**AlAgTe2 (I-42d): finding the biaxial strain in the (100) plane that gives the wanted band gap**

To find the biaxial strain in the (100) plane at which the band gap of AlAgTe2 (I-42d) comes to 1.68 eV, give or take 0.01 eV, I did a series of r2SCAN runs in VASP. I have -3, -1.5, 0, +1.5 and +3 % to choose from when setting up runs, and nothing in between.

I started at -1.5 %, which gives 1.72 eV.

That is too high, and one run does not show which way to go, so I tried +1.5 %. It gives 1.63 eV.

Drawing a straight line through the last two results puts the target near -0.2 %. So next is 0 %, giving 1.68 eV.

This meets the target of 1.68 eV within the tolerance, and I stopped after three runs.